The target is a band gap of 0.327 eV for Al2SbAs (R3m), to within 0.004 eV. Runs with WC in Elk 10.4.9 at different values of the biaxial strain in the (0001) plane are used to locate it. Before these calculations, all structures were relaxed with PBE. The available settings for this search are -2.4, -1.6, -0.8 and 0 %, so the answer has to be taken from these alone.

A first calculation at -2.4 % gives a value of 0.377 eV. Since the value from the first run is too high and that run already used the end of the range, every remaining candidate lies on one side. The next candidate, -1.6 %, gives 0.357 eV. That moved in the right direction, though not far enough. Continuing to -0.8 % gives 0.329 eV. This lies within the tolerance, which completes the search.

For reference, every run from the preceding steps is collected here in chronological order.

```
strain (%)	band gap (eV)
-2.4	0.377
-1.6	0.357
-0.8	0.329
```